The task is to find, among 12 crystals that contain germanium, a crystal whose elastic constant C44 is 32.5 GPa, with a tolerance of 4.0 GPa. Each candidate is calculated in turn using SevenNet-0 in SevenNet 0.13.0. Previous calculations provide the mean nearest-neighbour distance of each candidate, and the table below gathers them together.

```
candidate         structure  mean nearest-neighbour distance (Å)
Si4GeSn2                R3m                               2.4638
Zr3Ge3N8               R-3m                               2.0696
BaSrGe2O6            P4/mmm                               2.1092
SiGe            zinc blende                               2.4234
Hf2SiGeO8             I-4m2                               1.7722
Al2GeSnO6                R3                               1.9554
CaMgGe         half-Heusler                               2.9431
LaNbGe3            P6_3/mmc                               2.6988
SrGeO3     cubic perovskite                               2.0894
GeSn3TeS7               R3m                               2.5449
Hf2SiGeO8               I-4                               1.7976
MgZnGe2O6                R3                               1.9214
```

Within crystals that contain germanium, earlier calculations suggest that a larger mean nearest-neighbour distance usually comes with a lower elastic constant C44. That tendency guides which candidate is tried next.

The first candidate is Hf2SiGeO8 (I-4m2), whose elastic constant C44 comes out as 79.8 GPa. That is too high, so the next candidate is a crystal with a larger mean nearest-neighbour distance: SrGeO3, whose mean nearest-neighbour distance is 2.0894 Å. It gives 124.8 GPa. The result for SrGeO3 moved away from the target, against the rule of thumb, so mean nearest-neighbour distance is not all that counts. The search goes on. Since the value exceeds the target, the next candidate should have a larger mean nearest-neighbour distance. This is LaNbGe3, at 2.6988 Å, which yields 15.7 GPa. The last two results, taken on a straight line, point to a mean nearest-neighbour distance of about 2.6050 Å. We therefore take GeSn3TeS7, whose mean nearest-neighbour distance of 2.5449 Å is nearest, and obtain 15.8 GPa. Since the value falls short of the target, the next candidate should have a smaller mean nearest-neighbour distance. This is SiGe, at 2.4234 Å, which yields 34.0 GPa. This crystal is therefore the one we were looking for, and no further candidates need checking.